A target defect formation energy sought within indium vacancies

Which of 11 indium vacancies has a defect formation energy of 5.513 eV, to within 0.100 eV? Candidates are calculated one after another with PET-OMat-S in UPET 0.3.1. The table below shows the outward shift of the neighbours of each candidate, as obtained in earlier calculations.

```
candidate,crystal structure,defect,mean outward shift of neighbours (Å)
In4AsP3,R3m,"In vacancy (site 3 of 4), +1% biaxial strain in the (0001) plane, cell of 31 atoms",-0.175
InPd5As,P4/mmm,"In vacancy, cell of 27 atoms",-0.024
GaIn2Sb2As,Pmn2_1,"In vacancy (next to 3 As and 1 Sb), cell of 23 atoms",-0.245
AlInAsP,Pmm2,"In vacancy, cell of 31 atoms",-0.299
Ga2InN3,I-4m2,"In vacancy, cell of 29 atoms",0.108
Y2ScInN4,R3m,"In vacancy, cell of 31 atoms",0.112
GaInAsP,R3m,"In vacancy, cell of 27 atoms",-0.444
ScIn3O6,R3,"In vacancy (site 1 of 3), cell of 29 atoms",0.247
AlInP2,P3m1,"In vacancy (site 1 of 2), cell of 31 atoms",-0.169
ScAlInN3,P3m1,"In vacancy, cell of 23 atoms",0.093
Ga2In5P7,Imm2,"In vacancy (site 3 of 3), cell of 27 atoms",-0.478
```

For indium vacancies, previous results show a tendency for the defect formation energy to be higher where the outward shift of the neighbours is larger. This is used to guide the search.

The search begins with the In vacancy in ScIn3O6, for which the calculated defect formation energy is 8.085 eV.

Too high, so the In vacancy in AlInP2 is tried next, with a smaller outward shift of the neighbours of -0.169 Å. Its result is 3.807 eV.

Linear estimation from the two latest results points to an outward shift of the neighbours near -0.003 Å. The remaining candidate closest to this is the In vacancy in InPd5As (-0.024 Å), for which the result is 3.052 eV.

For the In vacancy in InPd5As the value moved in the wrong direction. This indicates that the outward shift of the neighbours does not fully determine the result, and the search goes on. With the value too low, the In vacancy in Ga2InN3 is chosen next for its larger outward shift of the neighbours of 0.108 Å. The calculation returns 5.553 eV.

This is close enough to the target of 5.513 eV, and the search concludes with this crystal after four runs.